Using the chgnet package at the CHGNet 0.3.0 level, we search for the biaxial strain in the (100) plane at which Ni2Cu2Ru (C2/m) attains a volume per atom of 11.793 Å³, to within 0.020 Å³. The search is restricted to the discrete settings -3, -1.5, 0, +1.5 and +3 %.

A first run is performed at 0 % and gives 11.918 Å³. The result to date is too high. It is established that stretching a crystal usually gives it more volume, so the search continues with -1.5 %, for which a value of 11.791 Å³ is obtained. The result agrees with 11.793 Å³ to within the tolerance, so the search ends here, after two runs in total. Interpolation indicates that exactly 11.793 Å³ corresponds to roughly -1.48 %.